Among 12 crystals of 5 elements, we look for an effective electron mass of 2.971 mₑ, allowing a tolerance of 0.070 mₑ. The effective electron mass is computed with PBE in the unnamed plane-wave code, one candidate at a time.

The table below lists the minimum direct gap of the candidates, as obtained in earlier calculations.

| candidate | structure | minimum direct gap (eV) |
|---|---|---|
| BaSrTiPbO6 | Pmm2 | 1.53 |
| PbP2H5CI3 | Amm2 | 1.28 |
| Zn3HgTe2SeS | Cm | 0.34 |
| SnP2H5CI3 | Amm2 | 1.50 |
| KSrCO3F | P-6m2 | 4.11 |
| LaScAlBiO6 | R3 | 2.83 |
| LiLaZrTiO6 | P2/m | 2.31 |
| Zn3PbTe2SeS | Cm | 1.19 |
| Al2Ga2InAs2P3 | Cm | 1.09 |
| BaLiScTeO6 | F-43m | 1.48 |
| TaNbAl2N4O2 | P1 | 2.94 |
| NaLaTi4Pb2O12 | P-42m | 1.84 |

Earlier results for crystals of 5 elements show that those with a larger minimum direct gap mostly have a larger effective electron mass. This tendency guides the choice among the candidates. The first candidate is BaSrTiPbO6, with an effective electron mass of 0.713 mₑ. With the result below the target, we continue with TaNbAl2N4O2, whose minimum direct gap is larger at 2.94 eV. It gives 3.008 mₑ. This crystal is therefore the one that was sought, and the search ends after two runs.